This part of the report searches for the biaxial strain in the (0001) plane that gives TiSi6C7 (R3m) a strain normal to the plane of 0.713 %, within 0.070 %, based on calculations with MACE-MPA-0 in MACE. Only the settings -1.5, -0.75, +0.75 and +1.5 % were available for the runs.

At -0.75 %, the first calculation gives 0.335 %. Physics gives a clear hint here: a crystal that is stretched in a plane usually gets thinner across it. With the value too low, the next setting to try was -1.5 %, and it produced 0.676 %. This meets the target of 0.713 % within the tolerance, which brought the search to an end.